Crystals that contain germanium with a prescribed density

Among 16 crystals that contain germanium, the one sought has a density of 4.35 g/cm³, allowing 0.30 g/cm³. Its density is obtained candidate by candidate with SCAN in VASP 6.6.1.

For every candidate the mean atomic mass is already available:

```
candidate,mean atomic mass (u)
Ti2SiGe (Pmma),49
AuPdGe2 (Pmn2_1),112
RhGe (CsCl type),88
Si3Ge2C (P3m1),40
Si5GeSn2 (Cmm2),56
HfTiGe2 (R-3m),93
Si3Ge5Sn2 (I-4m2),68
SiGeSn (P3m1),73
Si4Ge5Sn (I-4m2),59
Si4GeC3 (P-43m),28
SiGe2Sn (I-42d),73
CdGeAs2 (I-42d),84
SiGeSn2O8 (Immm),39
Sc2Au2GeSn (P-4m2),113
ZrGeO4 (Cmmm),38
GeSe (rock salt),76
```

The choice is guided by earlier results for crystals that contain germanium: those with a higher mean atomic mass mostly have a higher density.

The search opens with SiGe2Sn, whose density comes out as 4.92 g/cm³. Too high a value calls for a lower mean atomic mass. The candidate Si3Ge5Sn2, with 68 u, is calculated next and gives 4.73 g/cm³. Since the result exceeds the target, Si4Ge5Sn follows, its mean atomic mass being lower at 59 u. The result is 4.36 g/cm³. With this result, the crystal sought has been found, and the search stops after three runs.